Dependence of the minimum direct gap of LiGeBO4 (I-4) on thickness of a film with (100) faces

Calculations with the unnamed plane-wave code at the HSE06 level are used to find the thickness of a film with (100) faces at which LiGeBO4 (I-4) has a minimum direct gap of 5.24 eV ± 0.05 eV. Crystal structures were relaxed with PBEsol before these calculations. The permitted settings are 4.5, 6.8, 9 and 11.3 Å. No other values can be requested.

Run 1: 11.3 Å, result 5.40 eV.

6.8 Å is run second. The first run used an extreme setting and gave too high a value, which leaves only settings on one side. The value for 6.8 Å is 4.30 eV.

Between 6.8 Å and 11.3 Å lies the target. The intermediate setting 9 Å gives 5.27 eV.

This value meets the target within the tolerance, and the search is finished after three runs.